We wish to determine the share of Te replaced by Se that brings the volume per atom of AlAgTe2 (I-42d) to 28.9 Å³, to within 0.6 Å³. The calculations are made in VASP 6.6.1 with r2SCAN. In the present case, a calculation can be run at 0, 50, 75 and 100 % only.

At 75 %, the calculated value is 26.0 Å³. So far the result is too low. To find out which direction raises it, we try 100 % and obtain 24.6 Å³. A straight line through the last two results reaches the target at about 23 %. The nearest available setting is 0 %, which gives 30.7 Å³. If we draw a straight line through the last two runs, it meets the target at roughly 30 %. We therefore take the nearest available setting, 50 %, and obtain 27.6 Å³. No available setting gives a result within the tolerance. The neighbouring settings 0 % and 50 % give results on either side of the target of 28.9 Å³, yet both miss it. Of these, 50 % comes closest, with 27.6 Å³. Interpolating linearly between them, we would expect the target at about 29 %.

The table below lists all the runs described above, in the order in which they were carried out.

\begin{tabular}{lr}
\hline
share replaced (\%) & volume per atom (Å³) \\
\hline
75 & 26.0 \\
100 & 24.6 \\
0 & 30.7 \\
50 & 27.6 \\
\hline
\end{tabular}